# Adjustment of biaxial strain in the (110) plane to obtain a given density in Nb4N3 (I4/mmm)

For Nb4N3 (I4/mmm), the biaxial strain in the (110) plane is sought at which the density equals 8.35 g/cm³, with a tolerance of 0.01 g/cm³. The values are obtained from calculations with PBE in VASP. Results can be obtained at -1.5, -0.75, 0, +0.75 and +1.5 %, and at no other settings.

A first calculation is carried out at 0 % and returns 8.20 g/cm³. It is known that stretching a crystal usually lowers its density. As the value at this stage is too low, the search proceeds to −0.75 %, which gives 8.28 g/cm³. According to a linear estimate from the last two runs, the target lies at about −1.41 %. The calculation is carried out at −1.5 %, the nearest available setting, and produces 8.35 g/cm³. This agrees with the target within the tolerance, so no further calculation is required.